**The biaxial strain in the (0001) plane at which GeSb4Te7 (P-3m1) attains a given volume per atom**

The task is to find the biaxial strain in the (0001) plane that brings the volume per atom of GeSb4Te7 (P-3m1) to 32.478 Å³, within 0.060 Å³, with rev-vdW-DF2 calculations in VASP 6.6.1. Runs could be performed at -1.5, 0, +1.5 and +3 % and at no other settings.

The search starts at 0 %, which gives 31.622 Å³. The result is too low, and because stretching a crystal usually gives it more volume, the search moves to +1.5 %, where the value is 32.037 Å³. A straight line through the last two runs reaches the target at about +3.1 %. The nearest available setting, +3 %, gives 32.470 Å³. This is close enough to the target, and three runs suffice.